Target: a formation energy of -2.1888 eV/atom, within 0.1000 eV/atom, among 11 crystals of space group C2/m. Each candidate is calculated in turn using WC in SIESTA.

Listed below is the mean atomic mass of each candidate, known beforehand.

| candidate | mean atomic mass (u) |
|---|---|
| Ba2LaTaO6 | 69.05 |
| NaLiSc2O4 | 22.98 |
| HfPtSn2Se8 | 103.56 |
| Ge5Sn2Se7 | 82.38 |
| Y2HfTiO7 | 46.92 |
| BiSb6 | 134.22 |
| BiAs6 | 94.07 |
| TiO | 31.93 |
| Pd3Sb4 | 115.19 |
| BiP6 | 56.40 |
| Ni2PdSb4 | 101.55 |

The choice is guided by earlier results for crystals of space group C2/m: where the mean atomic mass is higher, the formation energy is mostly higher too.

1. A first calculation, for BiAs6, gives 0.1083 eV/atom.
2. As the value is above the target, Y2HfTiO7 is chosen next for its lower mean atomic mass of 46.92 u. It yields -3.6366 eV/atom.
3. Drawing a straight line through the last two points gives a mean atomic mass of roughly 65.15 u. Nearest among the rest is Ba2LaTaO6 (69.05 u), yielding -3.2792 eV/atom.
4. As the value is below the target, Ge5Sn2Se7 is chosen next for its higher mean atomic mass of 82.38 u. It yields -0.3323 eV/atom.

Search closed without a match. On the results so far and the rule guiding the search, the wanted crystal should have a mean atomic mass between 69.05 u and 82.38 u, but none of the untried candidates falls within that range. The nearest result was that of Ba2LaTaO6, at -3.2792 eV/atom.